In search of the right strain along [010] under uniaxial stress: the mean nearest-neighbour distance of CrSb2 (Pnn2)

Calculations with PBEsol, performed in VASP, are used to locate the strain along [010] under uniaxial stress at which CrSb2 (Pnn2) has a mean nearest-neighbour distance of 2.6522 Å, within 0.0006 Å. Calculations are available only at the following settings: -3.6, -2.4, -1.2 and 0 %.

An initial run is made at −1.2 %, and it gives 2.6482 Å.

It is well established that stretching a crystal usually moves its atoms apart. As the current result was too low, the setting 0 % was the sensible next choice, and it returned 2.6521 Å. This meets the target within the tolerance, and two runs were needed in all.